The task is to determine at which pressure the lattice parameter c of Si5Ge (P3m1) comes to 18.995 Å within 0.010 Å. Each run is a PBE calculation in VASP. Runs are available only at 0, 1, 2, 3 and 4 GPa, and no intermediate settings may be used.

A first calculation at 0 GPa yields 19.063 Å. At this stage the value is too high. It is known that pressure usually shortens the lattice parameters, and so the setting 2 GPa should bring the value closer to the target. The run gives 18.919 Å. A linear estimate from the last two points puts the target at roughly 0.9 GPa, so the next run is at 1 GPa, the nearest setting we can use. It yields 18.989 Å. This is within the tolerance of the target, so the search ends here.